# Search over biaxial strain in the (100) plane for a target minimum direct gap of Hf2SiSnO8 (I-4m2)

At which biaxial strain in the (100) plane does Hf2SiSnO8 (I-4m2) reach a minimum direct gap of 3.59 eV, within 0.03 eV? This is determined by calculations with PBE in CP2K. Runs exist for -2, -1, 0, +1 and +2 % only. Other settings are not covered.

The search starts at 0 %, which gives 3.43 eV. The value is below the target, and the direction of change is not yet known. A second run at -2 % gives 3.72 eV. A linear estimate based on the last two runs gives -1.1 %. The closest available setting is -1 %. It yields 3.57 eV. The result matches 3.59 eV within the tolerance. The search ends after three runs.

Each run is given below, in the sequence in which it was carried out.

| strain (%) | minimum direct gap (eV) |
|---|---|
| 0 | 3.43 |
| -2 | 3.72 |
| -1 | 3.57 |